Search over strain along [001] under uniaxial stress for a target mean nearest-neighbour distance in CoNiCu2 (Pmm2)

We want to know the strain along [001] under uniaxial stress at which CoNiCu2 (Pmm2) has a mean nearest-neighbour distance of 2.4723 Å, to within 0.0006 Å. The runs below were done with PBE in Quantum ESPRESSO 7.5. Keep in mind that runs exist for 0, +0.5, +1 and +1.5 % only.

At +1 %, the first run gives 2.4760 Å. That is too high, and one run alone does not show which way to go, so a second run is made at 0 %. It gives 2.4849 Å.

Drawing a straight line through the last two results, we expect the target at about +1.42 %. The run at +1.5 %, the nearest setting we can use, gives 2.4726 Å. With this result the target of 2.4723 Å is met, and the search ends.